## Finding the thickness of a film with (11-20) faces that gives MgBe2As2 (P-3m1) a chosen band gap

For MgBe2As2 (P-3m1), we searched for the thickness of a film with (11-20) faces at which the band gap equals 1.17 eV to within 0.04 eV, using LAK as implemented in VASP 6.6.1. We did not relax the structures again. They had already been relaxed with r2SCAN. Runs could be performed only at 3.8, 7.5, 11.3 and 15.1 Å.

The first run, at 15.1 Å, gives 1.06 eV. Because the first run was made at an extreme setting and its value came out too low, the search can move in one direction only. With 7.5 Å, the result is 1.54 eV. With the target between the values at 7.5 Å and 15.1 Å, the next setting is 11.3 Å, between the two, giving 1.17 eV. This is within the tolerance of the target, and the search ends here.

The table below lists all runs described above, in the order in which they were carried out.

<table>
<tr><th>thickness (Å)</th><th>band gap (eV)</th></tr>
<tr><td>15.1</td><td>1.06</td></tr>
<tr><td>7.5</td><td>1.54</td></tr>
<tr><td>11.3</td><td>1.17</td></tr>
</table>